For 12 crystals that contain boron, the question is which one reaches a minimum direct gap of 2.776 eV within 0.100 eV. One candidate after another is calculated with LDA, using SIESTA. The calculations start from structures previously relaxed with rVV10. Listed below is the mean atomic mass of each candidate, known before the search.

```
candidate  structure  mean atomic mass (u)
AlB3N4          Imm2                  14.4
BN          P6_3/mmc                  12.4
AlBP2           Amm2                  24.9
AlB2N3           R32                  15.1
AlBN2           Amm2                  16.5
AlBN2             Cm                  16.5
InBN2           Pmma                  38.4
AlB3N4          C2/m                  14.4
AlGaBN3        P-3m1                  24.9
AlB5P6         P-62m                  22.2
AlBAs2          Amm2                  46.9
AlB5N6         P-62m                  13.8
```

Among crystals that contain boron, a higher mean atomic mass has mostly gone with a smaller minimum direct gap in earlier results. The choice of candidate follows this.

For the first candidate, AlB3N4 (Imm2), the minimum direct gap comes out as 3.033 eV. Since the result exceeds the target, the next candidate is AlBN2 (Amm2), with a higher mean atomic mass of 16.5 u. Its result is 2.824 eV. The result matches the target of 2.776 eV within the tolerance, so this is the crystal that was looked for.